The aim is to identify, from 12 crystals that contain boron, a crystal whose shear modulus equals 49.7 GPa with a tolerance of 3.0 GPa. Candidates are calculated one after another with PET-OMAD-S+D3(BJ) in UPET.

The candidates are listed below together with their formation energy, as obtained in earlier calculations.

```
candidate           formation energy (eV/atom)
GaBAsN (P-6m2)                            0.18
AlB3Sb2As2 (Cmm2)                         0.30
GaInB2N4 (P-42m)                         -0.41
Al3GaB2N6 (Cm)                           -1.15
AlB5P6 (P-6m2)                            0.41
GaInBN3 (Cm)                             -0.46
AlGa2BP4 (P-42m)                         -0.30
Al4B4SbAsP6 (Imm2)                       -0.10
GaAg2BTeSe3 (P1)                         -0.12
GaB2Sb2As (Imm2)                          0.17
AlGaB2P4 (P-42m)                         -0.23
Al2BSb2As (I-4m2)                         0.10
```

The choice of candidates is guided by the observation, from earlier results for crystals that contain boron, that a higher formation energy tends to coincide with a lower shear modulus.

GaInBN3 is calculated first and gives 62.2 GPa. As this exceeds the target, a crystal with a higher formation energy is chosen next: AlGa2BP4, with -0.30 eV/atom, which gives 51.2 GPa. After two runs, AlGa2BP4 is found to give 51.2 GPa, within tolerance of the target.